We sought, among 13 crystals that contain oxygen, one with a density of 8.933 g/cm³, within 0.200 g/cm³. The density was calculated for one candidate at a time, using r2SCAN+rVV10 in the unnamed code. The mean atomic mass of each candidate is already known and listed below.

<table>
<tr><th>candidate</th><th>mean atomic mass (u)</th></tr>
<tr><td>ZnCd2O3 (Cmc2_1)</td><td>56.37</td></tr>
<tr><td>Zn3Sn5O8 (P4mm)</td><td>57.36</td></tr>
<tr><td>Mg2ZnSn5O8 (Pmm2)</td><td>52.22</td></tr>
<tr><td>AsH5C4SO4 (P-1)</td><td>14.94</td></tr>
<tr><td>SrTiO3 (I4/mcm)</td><td>36.70</td></tr>
<tr><td>ZnO (wurtzite)</td><td>40.69</td></tr>
<tr><td>ZrAl2PbO6 (R32)</td><td>44.84</td></tr>
<tr><td>Ba2CaTi4PbO12 (Fmm2)</td><td>45.27</td></tr>
<tr><td>YPO4 (I4_1/amd)</td><td>30.65</td></tr>
<tr><td>La2ScGaO6 (C2/m)</td><td>48.85</td></tr>
<tr><td>HfSnO4 (I4_1/a)</td><td>60.20</td></tr>
<tr><td>PH5C4SO4 (P-1)</td><td>12.01</td></tr>
<tr><td>La2ZrPbO6 (R32)</td><td>67.22</td></tr>
</table>

Guided by earlier results for crystals that contain oxygen, candidates were chosen on the basis that a higher mean atomic mass mostly goes with a higher density among them. The first candidate, PH5C4SO4, gives a density of 1.698 g/cm³. With the value below the target, we turned to HfSnO4, whose mean atomic mass is higher at 60.20 u, giving 8.909 g/cm³. This crystal is therefore the one sought, and the search ended after two runs.